I search for the biaxial strain in the (0001) plane that gives CoCuSi4 (R-3m) a mean nearest-neighbour distance of 2.3594 Å, within 0.0010 Å. The runs use PBE in SIESTA. I can run the calculations at 0, +1.5, +3 and +4.5 % and at no other settings.

The first run, at 0 %, gives 2.3380 Å.

The value so far is too low. Since stretching a crystal usually moves its atoms apart, I move to +1.5 %, which gives 2.3476 Å.

A straight line through the last two runs reaches the target at about +3.3 %. The nearest setting available is +3 %, and it gives 2.3593 Å.

This meets the target 2.3594 Å within the tolerance, so no further runs are needed.